The task: find, among 16 crystals of space group P3m1, one with a minimum optical phonon frequency of 53.77 cm⁻¹, to within 4.00 cm⁻¹. Each candidate is calculated separately with PET-OMat-S in UPET.

From earlier calculations, the bulk modulus of each candidate is known:

| candidate | bulk modulus (GPa) |
|---|---|
| TaW2CN2 | 350 |
| AlTlAsP | 56 |
| Ga3InSb4 | 41 |
| Al3CoRh4 | 176 |
| Co2NiSiGe | 184 |
| In3Bi2P | 34 |
| Co4NiRh | 181 |
| Ta3NbCo8 | 210 |
| Mg2ZnCdO4 | 109 |
| Ga3InN4 | 147 |
| Zn5HgTeSe5 | 49 |
| Al3NiCuRu | 155 |
| TaNbMo | 202 |
| AlGa2In3P6 | 67 |
| SiGe2Pb3 | 40 |
| CrMoCN | 302 |

Earlier results for crystals of space group P3m1 show that a higher bulk modulus mostly goes with a higher minimum optical phonon frequency. This guides the choice. We calculate SiGe2Pb3 first. It gives 33.80 cm⁻¹. Too low. We move to a higher bulk modulus and pick AlGa2In3P6, whose bulk modulus is 67 GPa. This gives 38.07 cm⁻¹. A straight line through the last two results puts the target at a bulk modulus of about 166 GPa. Of the remaining candidates, Al3CoRh4 comes nearest (176 GPa). It gives 54.21 cm⁻¹. So this is the crystal we were looking for.